### Matching a wanted phonon-limited resistivity at 300 K within crystals of space group Cmcm

Among 15 crystals of space group Cmcm, we look for one whose phonon-limited resistivity at 300 K equals 20.09 μΩ cm, within 1.00 μΩ cm, calculating one candidate after another with PBEsol in the unnamed plane-wave code. Earlier calculations provide the following values of the Drude plasma energy for the candidates.

\begin{tabular}{lr}
\hline
candidate & Drude plasma energy (eV) \\
\hline
NiCu2 & 5.05 \\
HfB & 4.94 \\
CaSn & 3.08 \\
Ni2W & 3.35 \\
NbP & 4.56 \\
TaB & 5.15 \\
WB & 7.40 \\
ZrSi2 & 3.58 \\
TiB & 4.61 \\
VB & 4.17 \\
NiB & 4.96 \\
ZrAl & 4.28 \\
ScSi & 3.93 \\
AlAg2 & 7.44 \\
ScGe & 3.91 \\
\hline
\end{tabular}

The choice follows a trend in earlier results for crystals of space group Cmcm: where the Drude plasma energy is higher, the phonon-limited resistivity at 300 K is mostly lower.

A calculation on NiCu2 opens the search and returns 2.64 μΩ cm. Since the value is too low, the next choice is CaSn, with a lower Drude plasma energy of 3.08 eV. The calculation returns 40.97 μΩ cm. The last two results suggest, by a linear estimate, a Drude plasma energy of about 4.15 eV, so the next candidate is VB (4.17 eV). Its result is 9.12 μΩ cm. We next calculate ScGe, whose Drude plasma energy of 3.91 eV lies nearest to the estimate of about 3.79 eV from a straight line through the last two results. It gives 20.04 μΩ cm. This crystal is the one the search looks for, so the search ends here.